At which biaxial strain in the (001) plane does the volume per atom of ZrHf2TiO8 (C2/m) reach 12.111 Å³, within 0.010 Å³? We answer this with calculations using PBE in VASP 6.6.1. Runs can be done at -2.25, -1.5, -0.75 and 0 %, and at no other setting.

At 0 %, the first run gives 12.267 Å³. The next run uses −1.5 % and gives 12.118 Å³. This choice follows from two facts: the value so far is too high, and stretching a crystal usually gives it more volume. This is within the tolerance, so the search ends.